The task: find the share of In replaced by Al at which InAs (zinc blende) has a Debye temperature of 313.28 K, to within 7.00 K. Each run is a PET-OMAD-S calculation in UPET. The choice is limited to 0, 25, 50, 75 and 100 %, the only settings at which runs can be made.

We start at 100 % and get 367.21 K.
The first result, taken at an end of the range, was too high. That leaves settings on one side only, so we go on with 50 %, which yields 277.68 K.
A straight line through the last two runs reaches the target at about 70 %. The nearest available setting is 75 %, which gives 314.30 K.
This is within the tolerance, so the search stops here.